### Finding the thickness of a film with (11-20) faces at which B2PN (R3m) reaches a chosen mean nearest-neighbour distance

The task is to find the thickness of a film with (11-20) faces at which B2PN (R3m) has a mean nearest-neighbour distance of 1.6366 Å, to within 0.0004 Å, using calculations with PBE in Quantum ESPRESSO. The calculations in this exercise can only be run at the following settings: 5.8, 7.3, 8.7 and 10.2 Å.

The first calculation, at 5.8 Å, yields 1.5768 Å. Run one took an extreme setting and fell short. Settings on one side are all that is left. Trying 7.3 Å gives 1.6357 Å. The last step went in the right direction but not far enough, so we go on to 8.7 Å, which gives 1.6367 Å. This lies within the tolerance of the target, so the search ends here.